A crystal with an effective electron mass of 0.388 mₑ, to within 0.010 mₑ, is to be found among 12 crystals that contain nitrogen. Each candidate is calculated in turn with TASK in GPAW 26.7.0. The geometries were taken from an earlier relaxation with PBEsol.

Listed below, for each candidate, is the minimum direct gap as obtained in earlier calculations.

```json
[
  {"candidate": "Li3N (P6/mmm)", "minimum direct gap (eV)": 2.074},
  {"candidate": "SiGeSnN4 (I2_12_12_1)", "minimum direct gap (eV)": 2.842},
  {"candidate": "GaAl3N4 (Pm)", "minimum direct gap (eV)": 4.978},
  {"candidate": "AlN (wurtzite)", "minimum direct gap (eV)": 5.796},
  {"candidate": "GaN (wurtzite)", "minimum direct gap (eV)": 3.142},
  {"candidate": "Al5GaN6 (P3m1)", "minimum direct gap (eV)": 4.949},
  {"candidate": "GaN (zinc blende)", "minimum direct gap (eV)": 2.925},
  {"candidate": "Ca3SbN (Pm-3m)", "minimum direct gap (eV)": 1.404},
  {"candidate": "Li3N (P6_3/mmc)", "minimum direct gap (eV)": 3.539},
  {"candidate": "SiGe5N8 (I-4)", "minimum direct gap (eV)": 3.538},
  {"candidate": "NaCNO (R3m)", "minimum direct gap (eV)": 7.518},
  {"candidate": "ScGaN2 (R-3m)", "minimum direct gap (eV)": 3.830}
]
```

The choice was guided by earlier results for crystals that contain nitrogen, in which the effective electron mass is mostly larger where the minimum direct gap is larger.

1. The search begins with NaCNO, which gives 0.665 mₑ.
2. Since the value is too high, a candidate with a smaller minimum direct gap is chosen. Li3N (P6_3/mmc) (3.539 eV) gives 0.382 mₑ.

The target 0.388 mₑ is thereby met, so this crystal was taken as the one looked for.